Task: find the strain along [100] under uniaxial stress that gives TaV2W3 (Cmmm) a uniaxial stress of -4.1 GPa, within 0.4 GPa. The answer comes from LDA calculations done in VASP 6.6.1. The available settings are -1.5, -0.75, +0.75 and +1.5 %, and no others can be run.

At +1.5 %, the first value is 3.9 GPa. So far the result is too high. It is known that more stretching needs more tensile stress. This points to -0.75 % as the next setting, which gives -2.0 GPa. A straight line through the last two runs reaches the target at about -1.55 %. The nearest available setting is -1.5 %, which gives -4.3 GPa. This result is close enough to the target, so no further run is needed.